Using the unnamed code with r2SCAN+D3(BJ), we search for the pressure at which ZnCu2SnO4 (P4mm) has a lattice parameter c of 7.3526 Å, to within 0.0400 Å. Runs can be done at 0, 1.5, 3 and 4.5 GPa, but not at any setting in between or beyond.

The search begins at 3 GPa, with a result of 7.1470 Å. The value we have is too low, and we know that pressure usually shortens the lattice parameters. That points us to 0 GPa. This run gives 7.6748 Å. A linear estimate from the last two runs points to about 1.8 GPa. We use 1.5 GPa, the nearest setting we can run, and obtain 7.3630 Å. This lies within the tolerance, and we stop here after three runs.